### Tuning BaCaSb4 (Pm) to a set density through the biaxial strain in the (001) plane

For BaCaSb4 (Pm), the biaxial strain in the (001) plane is changed until the density comes to 5.550 g/cm³, within 0.009 g/cm³. Method: PET-OMat-S. Program: UPET. Runs are available only at -0.8, 0, +0.8 and +1.6 %.

First run: +0.8 %, giving 5.530 g/cm³. Current value: too low. It is known that stretching a crystal usually lowers its density. That points to -0.8 %, which gives 5.625 g/cm³. The results at -0.8 % and +0.8 % bracket the target. The next run is at 0 %, which lies between. Result: 5.576 g/cm³. Settings 0 % and +0.8 % bracket the target of 5.550 g/cm³. Both miss the tolerance. +0.8 % comes closest, with 5.530 g/cm³. The target would be reached at about +0.45 % on a straight line between them.